For 17 crystals of two elements, the density is computed one by one with PET-MAD-S 1.6 using UPET 0.3.1, until a value of 2.195 g/cm³ within 0.300 g/cm³ is found.

The candidates are listed below together with their known mean atomic mass.

```
candidate,structure,mean atomic mass (u)
AlPd,CsCl type,66.7
SiGe3,C2/m,61.5
NbTe,NiAs type,110.3
CuPt,P3m1,129.3
Ti2Rh,I4/mcm,66.2
RuS2,Pa-3,55.1
InCu7,Fm-3m,70.0
BaSi2,CdI2 type,64.5
InAg7,Fm-3m,108.7
CsN3,I4/mcm,43.7
Fe2S3,R-3c,41.6
AlAg,P-6m2,67.4
Si11Ge,Cm,31.8
BaC2,I4/mmm,53.8
SiGe2,C2/c,57.8
SnP,zinc blende,74.8
GeS,wurtzite,52.3
```

For crystals of two elements, a higher density has mostly been found together with a higher mean atomic mass in earlier results, and candidates are chosen on this basis. For SiGe3, the first candidate, a density of 4.611 g/cm³ is calculated. Too high a value calls for a lower mean atomic mass, and CsN3, with 43.7 u, is calculated next, yielding 2.080 g/cm³. This crystal is accordingly taken as the one that was looked for, and no further crystals are examined.